The question here is which of the 13 crystals of three elements comes to a band gap of 7.67 eV, to within 0.10 eV. Calculations are done one candidate at a time, with PBE in GPAW. All structures were relaxed with PBEsol in an earlier step, and were not relaxed again for these calculations. Known values of mean atomic mass for all candidates:

```
candidate,structure,mean atomic mass (u)
MnFePd6,P4/mmm,93.7
Sc2AlN3,P-3m1,26.5
NbIn3N4,Pm-3m,61.7
K2IrF6,P-3m1,42.7
Cu2AuI3,P3m1,117.5
GeSnO4,P2_1/c,42.6
Ca2AgGe,Amm2,65.2
Mg4CdS5,P3m1,37.0
Ag3AsS4,Pmn2_1,65.8
NaLi2F3,P2/m,15.6
YAlO3,cubic perovskite,32.8
Si5GeN8,I-4,23.2
Cd3BiP,Cmme,115.4
```

Earlier work on crystals of three elements suggests that their mean atomic masses and band gaps mostly move in opposite directions, a higher mean atomic mass going with a smaller band gap. That guided the selection here.

1. The search begins with MnFePd6, whose band gap comes out at 0.00 eV.
2. As the result falls short of the target, the next candidate has a lower mean atomic mass. NaLi2F3 (15.6 u) yields 7.66 eV.

This crystal meets the target within the tolerance, and the search finished after two runs.